### Adjusting the pressure to set the density of Ni3Pt (Cu3Au type)

The aim was to find the pressure that brings the density of Ni3Pt (Cu3Au type) to 13.127 g/cm³, within a tolerance of 0.020 g/cm³, on the basis of MEAM calculations carried out in LAMMPS. Runs can be carried out only at 0, 2, 4, 6 and 8 GPa, with no intermediate settings.

The first run, at 0 GPa, gives 12.886 g/cm³. So far the value is too low. It is known that pressure raises the density, and the search therefore continues with 2 GPa, for which we obtain 13.008 g/cm³. From a straight line through the last two points, the target should lie at roughly 4.0 GPa. The run at 4 GPa, the nearest setting available, yields 13.126 g/cm³. Since this is within the tolerance, the search is complete after three runs.

For completeness, every run discussed in this section is collected in the following table in chronological order.

```
pressure (GPa)	density (g/cm³)
0	12.886
2	13.008
4	13.126
```